I look among 12 crystals that contain lead for one with an effective electron mass of 0.21 mₑ within 0.02 mₑ, calculating each candidate in turn with LDA in FLEUR. The calculations start from structures previously relaxed with r2SCAN.

From earlier calculations, I already have the band gap for every candidate:

| candidate | band gap (eV) |
|---|---|
| PbSb2O6 (P-31m) | 2.034 |
| HfPbO3 (cubic perovskite) | 2.365 |
| PbZrO3 (cubic perovskite) | 2.264 |
| CsPbIBr2 (P4/mmm) | 1.338 |
| KPbCl3 (cubic perovskite) | 1.871 |
| Pb3TeSeS (P3m1) | 0.432 |
| Pb2SbBr (P3m1) | 0.375 |
| CsPbBr3 (cubic perovskite) | 1.521 |
| ZrHfPb2O6 (Fm-3m) | 2.309 |
| PbCl2 (rutile) | 2.831 |
| PbCl2 (Pnma) | 3.632 |
| CsPbI3 (cubic perovskite) | 1.310 |

I chose candidates with this in mind: among crystals that contain lead, earlier results show that the effective electron mass is mostly larger where the band gap is larger. I start with HfPbO3, whose effective electron mass comes out at 0.26 mₑ. Too high, so next comes PbZrO3 with a smaller band gap of 2.264 eV, giving 0.27 mₑ. Contrary to the rule of thumb, PbZrO3 took the value further from the target. The band gap clearly does not decide everything, and I go on. To bring the value down, I pick PbSb2O6, with a smaller band gap (2.034 eV), and get 0.40 mₑ. The result for PbSb2O6 moved away from the target, against the rule of thumb, so the band gap is not all that counts. I continue the search. Since the value is above the target, I choose CsPbI3, whose band gap is smaller at 1.310 eV. Its result is 0.16 mₑ. The last two results, joined by a straight line, suggest a band gap of about 1.461 eV. I take CsPbBr3 (1.521 eV) as the nearest candidate left and get 0.20 mₑ. With this result, the search is complete. This is the crystal I was after.